This entry searches 15 crystals that contain copper for a shear modulus of 79 GPa, within 1 GPa. Each candidate is calculated in turn with MEAM in LAMMPS. Earlier calculations give the volume per atom of each candidate. They are listed below.

| candidate | structure | volume per atom (Å³) |
|---|---|---|
| Cu4Pt | R-3m | 12.75 |
| CoCu2 | I4/mmm | 11.68 |
| CoCu3 | C2/c | 11.75 |
| Ni2Cu5 | C2/m | 11.54 |
| Co2Cu | CdI2 type | 11.39 |
| CoCu | P4/nmm | 11.59 |
| CoCu2 | C2/m | 11.71 |
| CoCu | Imma | 11.63 |
| CoCu5 | P2/m | 11.77 |
| CuPd3 | Cu3Au type | 13.80 |
| Cu5Pt | P2/m | 12.49 |
| Co5Cu | P-6m2 | 11.22 |
| Co2Cu | P-3m1 | 11.39 |
| Co2Cu | I4/mmm | 11.43 |
| CoCu | P-3m1 | 11.48 |

Among crystals that contain copper, those with a larger volume per atom mostly have a lower shear modulus. The search uses this as a guide.

The search starts with Cu5Pt. The result is 48 GPa.

Too low. Co5Cu is chosen next for its smaller volume per atom of 11.22 Å³. The result is 80 GPa.

The search ends with this crystal, after two runs. Its result is within the tolerance.